Which of 12 crystals that contain tin comes to a density of 6.71 g/cm³, within 0.20 g/cm³, is found by calculating the candidates one after another with r2SCAN in VASP. To guide the choice, the table below gives the mean atomic mass of each candidate, which is known in advance.

| candidate | mean atomic mass (u) |
|---|---|
| Ag2PdSn (Pmmn) | 110.22 |
| NaSn2BiO6 (P4mm) | 56.54 |
| Zr10AlIn6Sn (P-31m) | 97.05 |
| Si3SnO8 (Pmmm) | 27.58 |
| Si3Ge3SnC (Pmm2) | 54.11 |
| ZrSnPb2O6 (Pm) | 72.03 |
| LaSnPb2 (P4/mmm) | 168.00 |
| Si4GeSnN8 (Pm) | 29.70 |
| Ge3SnTe4 (Pmmm) | 105.88 |
| SnO2 (Pbca) | 50.24 |
| ZrSiSnC (Pmm2) | 62.51 |
| LuRu2Sn (Heusler) | 123.95 |

For crystals that contain tin, earlier results suggest a useful rule: where the mean atomic mass is higher, the density is mostly higher too. This helps decide which candidate to try.

For ZrSnPb2O6, tried first, the density is 8.38 g/cm³. The result is above the target. Turning to a crystal with a lower mean atomic mass, we pick SnO2 (50.24 u) and get 6.57 g/cm³. That result lies within the tolerance, which makes this crystal the one being sought. The search ends after two runs.